## Which of the crystals of three elements has the required density of states at the Fermi level

Among 12 crystals of three elements, we want the one whose density of states at the Fermi level lies within 0.020 states/eV per atom of 0.301 states/eV per atom. We calculate the density of states at the Fermi level for one candidate at a time with RPBE, using SIESTA 5.4.2. Before these calculations, all structures had been relaxed with PBEsol. Each candidate's mean atomic mass is known beforehand and appears in the table below.

```
candidate,mean atomic mass (u)
Si2GeC (R3m),35
CoNi3Sn4 (R3),89
In2CS (R-3m),68
Ga2CS (R-3m),46
Ni2SiGe (Pmc2_1),55
Al2CS (R-3m),25
CoIr3Sn4 (R3),139
SrNbO3 (cubic perovskite),46
Tl2CS (R-3m),113
FeIr3Sn4 (R3),138
CoNi2Si6 (Immm),38
CoPt3Sn4 (R3m),140
```

Earlier results for crystals of three elements show that those with a higher mean atomic mass mostly have a higher density of states at the Fermi level. We use this to guide the choice of the next candidate.

Run 1: Tl2CS, giving 0.537 states/eV per atom. Too high. We move to a crystal with a lower mean atomic mass, namely Ni2SiGe (55 u), which gives 0.283 states/eV per atom. That result is within the tolerance, so this crystal is the one sought.